## Locating a target defect formation energy among point defects in crystals that contain tungsten

Using PET-OMat-S+D3(BJ) in UPET, candidates from 11 point defects in crystals that contain tungsten are calculated one after another to find a defect formation energy of 3.55 eV, within 0.20 eV. The table below lists the maximum shift of a host atom for each candidate, taken from earlier calculations.

```
candidate	crystal structure	defect	max. shift of a host atom (Å)
W2MoTeS5	Cm	S interstitial, cell of 28 atoms	1.606
W4Se7S	P3m1	W vacancy (site 3 of 4), cell of 35 atoms	0.173
WMo3Se3S5	P3m1	S-on-Se antisite (site 2 of 3), cell of 36 atoms	0.031
W4SeS7	Pm	Se-on-S antisite (site 5 of 7), cell of 24 atoms	0.020
W4Se3S5	P3m1	Se-on-W antisite (site 3 of 4), cell of 36 atoms	0.142
W2Mo3Se7S3	Cm	S-on-Mo antisite (next to 6 Se), cell of 30 atoms	0.127
W2Mo2Se7S	P3m1	Se-on-W antisite (next to 6 Se), cell of 36 atoms	0.151
WMo3Se8	P-6m2	Se vacancy (site 4 of 4), cell of 47 atoms	0.047
WMoSeS3	P3m1	S vacancy (site 6 of 6), cell of 35 atoms	0.050
W2Se3S	P3m1	Se vacancy (site 2 of 3), cell of 23 atoms	0.037
W3MoSe3S5	Cm	S vacancy (site 5 of 5), cell of 23 atoms	0.044
```

The choice draws on earlier results for point defects in crystals that contain tungsten: those with a larger maximum shift of a host atom mostly show a higher defect formation energy.

Starting with the Se-on-W antisite in W2Mo2Se7S, the calculation gives 4.33 eV. The value lies above the target, so the search turns to a smaller maximum shift of a host atom and takes the Se-on-S antisite in W4SeS7, at 0.020 Å. This gives 0.63 eV. Linear estimation from the last two results suggests a maximum shift of a host atom of about 0.123 Å. With 0.127 Å, the S-on-Mo antisite in W2Mo3Se7S3 is the nearest candidate left. It yields 4.38 eV. Too high. Next comes the S-on-Se antisite in WMo3Se3S5, whose maximum shift of a host atom is smaller, at 0.031 Å, and its result is -0.52 eV. Too low. Next comes the S vacancy in WMoSeS3, whose maximum shift of a host atom is larger, at 0.050 Å, and its result is 3.66 eV. Here the search stops, since this crystal meets the target within the tolerance.